**Target formation energy within crystals that contain germanium**

Target: a formation energy of -0.84 eV/atom, within 0.08 eV/atom, among 12 crystals that contain germanium. Candidates are run one by one with PBE in the unnamed plane-wave code. The table lists the volume per atom of every candidate, taken from earlier calculations.

| candidate | structure | volume per atom (Å³) |
|---|---|---|
| Mg2ZnGeO4 | R3m | 10.72 |
| Cd3Ge3Te5S | Pmmm | 26.57 |
| Ge2Sn2TeO | P4mm | 23.06 |
| Zr3HfSi3Ge | Pm | 17.91 |
| MnFeGe2 | P2_1 | 13.08 |
| SiGeSnO6 | P1 | 15.23 |
| Si2GeSnC2 | Imm2 | 15.42 |
| Ge2Sn3O10 | Cmmm | 11.40 |
| Pd3GePb2 | R-3m | 19.66 |
| Si2Ge2Sn | R3m | 24.74 |
| InAg9GeBi | P3m1 | 19.42 |
| YInSiGeO7 | P1 | 13.36 |

Among crystals that contain germanium, a larger volume per atom has mostly gone with a higher formation energy in earlier results, and the choice follows this.

The search starts with InAg9GeBi, which gives 0.05 eV/atom. That is too high, so a crystal with a smaller volume per atom is next: SiGeSnO6, at 15.23 Å³. It gives -1.88 eV/atom. On a straight line through the last two points, the target lies near a volume per atom of 17.49 Å³. Zr3HfSi3Ge (17.91 Å³) is nearest and yields -0.87 eV/atom. With this result the search is complete: this crystal meets -0.84 eV/atom.